**Finding the biaxial strain in the (001) plane that gives Cd2SeS (P-4m2) a chosen minimum direct gap**

For Cd2SeS (P-4m2), the task is to find the biaxial strain in the (001) plane at which the minimum direct gap equals 0.664 eV to within 0.008 eV. The runs below are PBEsol calculations done in VASP 6.6.1. You may choose only among 0, +1.5, +3 and +4.5 %, since no other settings can be run.

At +4.5 %, the first run gives a value of 0.491 eV.

The first run was made at an extreme setting, and the result was below the target. This leaves settings on one side only. We therefore try +1.5 % next and obtain 0.642 eV.

The value moved toward the target, though not far enough. So we continue to 0 %, which gives 0.684 eV.

The target 0.664 eV lies between the results for 0 % and +1.5 %, which are neighbouring settings, but neither result is within the tolerance. The closest is 0 %, with 0.684 eV. A straight line between the two results reaches the target at about +0.7 %.